Among 11 crystals with the antifluorite structure, an elastic constant C12 of 45 GPa (tolerance 4 GPa) is sought. Each candidate is calculated in turn with PBEsol using VASP.

From earlier calculations, the volume per atom values are as follows.

```
candidate  volume per atom (Å³)
Li2Te                    22.332
Hf2Co                    18.804
Mg2Pd                    20.338
Ga2Au                    18.773
Al2Ru                    16.370
Ti2Pt                    18.395
Rb2Te                    50.070
Al2Pt                    17.080
Be2C                      6.698
Na2Te                    31.589
K2Te                     44.273
```

For crystals with the antifluorite structure, previous results link a larger volume per atom to a lower elastic constant C12 in most cases, which informs the next choice.

1. Starting with K2Te gives an elastic constant C12 of 9 GPa.
2. To bring the value up, Na2Te is taken next, with a smaller volume per atom of 31.589 Å³. It gives 13 GPa.
3. The result falls short of the target. Next is a crystal with a smaller volume per atom, Li2Te (22.332 Å³), which gives 17 GPa.
4. The value is below the target, so Al2Ru comes next. Its volume per atom, 16.370 Å³, is smaller, and its result is 106 GPa.
5. From the last two points, a linear estimate points to a volume per atom of roughly 20.456 Å³. Mg2Pd, with 20.338 Å³, is the nearest candidate left. Its result is 43 GPa.

The target value 45 GPa is met by this crystal, and the search stops.